## Screening crystals that contain germanium for a given effective electron mass

We searched 12 crystals that contain germanium for one with an effective electron mass of 0.202 mₑ, to within 0.030 mₑ. Candidates were calculated one after the other with LDA (VWN) in FLEUR. All structures were taken from an earlier relaxation with PBEsol. Below, the candidates are listed together with their minimum direct gap from earlier calculations.

| candidate | structure | minimum direct gap (eV) |
|---|---|---|
| MgGeO2 | R-3m | 1.444 |
| Zr3GeO8 | C2/m | 2.172 |
| HfNiGe | half-Heusler | 1.183 |
| CsGeBr3 | cubic perovskite | 0.362 |
| GeSn3O8 | C2/m | 0.820 |
| BaAlGeH | P3m1 | 1.169 |
| GeTeO4 | Cmmm | 1.644 |
| ZrPtGe | half-Heusler | 1.855 |
| Si2GeSnO8 | Cmm2 | 2.394 |
| Zr3Ge3N8 | R-3m | 1.420 |
| ZrGeO4 | Cmmm | 1.290 |
| HfGeO4 | Cmmm | 1.532 |

For crystals that contain germanium, earlier results indicate that the effective electron mass is mostly larger where the minimum direct gap is larger. The choice of candidates follows this trend.

Starting with Zr3Ge3N8, we obtain an effective electron mass of 0.536 mₑ. This is above the target, so we turned to GeSn3O8, whose minimum direct gap of 0.820 eV is smaller. Its result is 0.181 mₑ. This crystal is the one we were looking for, and the search ends here.